The question here is which share of B replaced by Ga gives BP (zinc blende) a volume per atom of 13.322 Å³, within 0.400 Å³. I calculated it with PBEsol in VASP. I have 0, 25, 50, 75 and 100 % to choose from when setting up runs, and nothing in between.

I began with 0 % and got 11.552 Å³.

The next run uses 50 % and gives 15.469 Å³. I chose it because the first run, made at the extreme setting, gave a result that was too low, so only settings on one side were left.

By a straight line through the two latest results the target lies at about 23 %. At 25 %, the closest available, I get 13.499 Å³.

That is within the tolerance, so the search ends here.